Using Elk with LDA, candidates from 9 crystals of space group P3m1 are calculated one by one until the band gap matches 0.985 eV within 0.080 eV. Structures were not relaxed with the method used here but earlier, with PBE.

The mean atomic mass of each candidate is already known and is listed below:

| candidate | mean atomic mass (u) |
|---|---|
| MgCdO2 | 42 |
| MgCdSe2 | 74 |
| NiRhBiAs | 111 |
| In3SbAs2 | 103 |
| In2AsP | 84 |
| LaYS3 | 65 |
| MgCdTe2 | 98 |
| LaYO3 | 55 |
| MgCdS2 | 50 |

To pick the next candidate, we use a trend seen in earlier results for crystals of space group P3m1: a higher mean atomic mass mostly comes with a smaller band gap.

Starting with NiRhBiAs, the result is 0.000 eV.

With the value below the target, MgCdTe2 is chosen for its lower mean atomic mass of 98 u. It yields 1.010 eV.

That is within the tolerance, so this crystal is the answer, found after two runs.